Setting the volume per atom of BaMnO3 (P6_3/mmc) by varying the biaxial strain in the (10-10) plane

We determine the biaxial strain in the (10-10) plane at which BaMnO3 (P6_3/mmc) has a volume per atom of 13.317 Å³. The tolerance is 0.040 Å³. Calculations use PBEsol as implemented in VASP. Calculations are available only at -2, -1, 0, +1 and +2 %.

At 0 %, the first calculation yields 13.515 Å³.

The current result is too high. It is known that stretching a crystal usually gives it more volume. This points to -2 %, which yields 13.147 Å³.

A linear estimate places the target near -1.1 %. The closest available setting is -1 %. The run gives 13.322 Å³.

It matches 13.317 Å³ within the tolerance. The search ends after three runs.

The full sequence of runs is summarized below.

```
strain (%)  volume per atom (Å³)
0                         13.515
-2                        13.147
-1                        13.322
```